## Searching crystals of space group P-6m2 that contain molybdenum for a wanted value of electron–phonon coupling constant

Out of 12 crystals of space group P-6m2 that contain molybdenum, the aim was to find one with an electron–phonon coupling constant of 0.435, allowing 0.010. Candidates were calculated one after another with PBEsol in the unnamed plane-wave code. The table below lists the Fermi velocity of each candidate, taken from earlier calculations.

| candidate | mean Fermi velocity (×10⁵ m/s) |
|---|---|
| Mo2BAs | 4.3 |
| TaMoC2 | 3.7 |
| Mo2AlC | 3.6 |
| Mo2AsP | 5.8 |
| Mo2SbAs | 4.7 |
| Rh3Mo | 3.6 |
| Mo2SiP | 4.4 |
| ZrMoC2 | 4.3 |
| WMoC2 | 5.5 |
| Mo2GeC | 4.4 |
| RuMoGe | 5.2 |
| Mo2AsN | 4.5 |

The choice was guided by earlier results for crystals of space group P-6m2 that contain molybdenum: among them, a higher Fermi velocity mostly came with a smaller electron–phonon coupling constant.

1. We began with Mo2AsP and obtained 0.274.
2. Since the value was below the target, the search moved to a lower Fermi velocity with RuMoGe, at 5.2 ×10⁵ m/s, which gave 0.277.
3. The value lay below the target, so the search moved to a lower Fermi velocity. For Mo2AsN, with 4.5 ×10⁵ m/s, the calculation gave 0.677.
4. From the last two results, a linear estimate gave a Fermi velocity of about 4.9 ×10⁵ m/s. Of those not yet calculated, Mo2SbAs was nearest at 4.7 ×10⁵ m/s. It gave 0.334.

The search was closed after four runs. Based on what had been computed and on the rule that steered the choice of candidates, a Fermi velocity between 4.5 ×10⁵ m/s and 4.7 ×10⁵ m/s was expected for the wanted crystal. No untried candidate fell between those bounds. The result nearest to the goal was 0.334, obtained for Mo2SbAs.